# On the share of Na replaced by Cu required for a given band gap of Na3CaYS4 (P-43m)

At which share of Na replaced by Cu does the band gap of Na3CaYS4 (P-43m) come to 1.857 eV, within 0.090 eV? Calculations with r2SCAN, carried out in GPAW, are used to answer this. Calculations can be carried out only at the following settings: 0, 33.3, 66.7 and 100 %.

A first run is made at 100 %. It gives 1.558 eV. The first run, at the extreme setting, gave a value that was too low, which leaves only one direction open. The run at 66.7 % comes next and yields 1.593 eV.

Since the last step went the right way but fell short, the next run is at 0 %. It yields 3.409 eV. The target falls between the values obtained at 0 % and at 66.7 %. A run at 33.3 %, between these settings, gives 1.852 eV. With 1.852 eV at 33.3 %, the target of 1.857 eV is met. In total, four runs were needed.